The task was to identify which of 14 crystals that contain beryllium has a minimum direct gap of 4.042 eV within 0.200 eV. The minimum direct gap was computed successively for individual candidates with LDA in VASP. Earlier calculations provide the volume per atom for all candidates, as summarised below.

| candidate | volume per atom (Å³) |
|---|---|
| BeCdTeSe (Pmm2) | 24.1 |
| BeSnAs2 (I-42d) | 21.5 |
| MgBe2P2 (P-3m1) | 13.8 |
| BeSe (zinc blende) | 16.5 |
| Be2C (antifluorite) | 6.5 |
| BeCl2 (fluorite) | 16.9 |
| BeO (P4_2/mnm) | 7.0 |
| Mg3BeHg3S7 (R3m) | 22.0 |
| BeCdSeS (P3m1) | 20.1 |
| BeCd2Se3 (Cc) | 23.0 |
| BeCdSeS (Pmm2) | 19.9 |
| Be4CdTe5 (I-4m2) | 23.7 |
| BeGeN2 (I-42d) | 9.1 |
| BeCd3Hg3S7 (R3m) | 22.9 |

Earlier results for crystals that contain beryllium show that those with a larger volume per atom mostly have a smaller minimum direct gap. This trend was used to guide the choice among the candidates. For Mg3BeHg3S7, the first candidate, the calculation yields 0.536 eV. Since the result is too low, BeGeN2, whose volume per atom is smaller at 9.1 Å³, was calculated next, giving 3.130 eV. The value lies below the target. The next candidate, Be2C, has a smaller volume per atom of 6.5 Å³ and gives 4.085 eV. The result lies within the tolerance, and this crystal is therefore the one sought.